The question is at which biaxial strain in the (0001) plane the maximum zone-centre phonon frequency without LO shift of MgZnPI (P3m1) reaches 367 cm⁻¹, within 2 cm⁻¹. I answered it with calculations using PBEsol in GPAW. Settings other than -0.8, 0, +0.8 and +1.6 % could not be run, so only those values are covered.

The first run, at 0 %, gives 392 cm⁻¹. To see which way to go from a value that is too high, a second run at -0.8 % is needed. It gives 404 cm⁻¹.

Drawing a straight line through the last two points puts the target near +1.67 %. At +1.6 %, the closest setting available, the result is 366 cm⁻¹. Close enough: the result is within tolerance, and three runs were needed in total.